**Finding the right pressure for a chosen lattice parameter a in Ir (fcc)**

At which pressure does the lattice parameter a of Ir (fcc) reach 3.8446 Å, give or take 0.0006 Å? Calculations with MACE-MPA-0 in MACE 0.3.16 can answer that. Results can be obtained for 0, 1.5, 3 and 4.5 GPa and nothing in between.

We start at 0 GPa and get 3.8567 Å. With the current value too high, we can use a simple physical fact. Pressure usually shortens the lattice parameters. Following this, the search moves to 1.5 GPa and obtains 3.8525 Å. The linear estimate from the last two runs is about 4.3 GPa. The nearest setting to that is 4.5 GPa, and the run there gives 3.8443 Å. With this result inside the tolerance, the search is complete after three runs.

The table below lists every run described above, in the order in which they were made.

```
pressure (GPa)   a (Å)
0               3.8567
1.5             3.8525
4.5             3.8443
```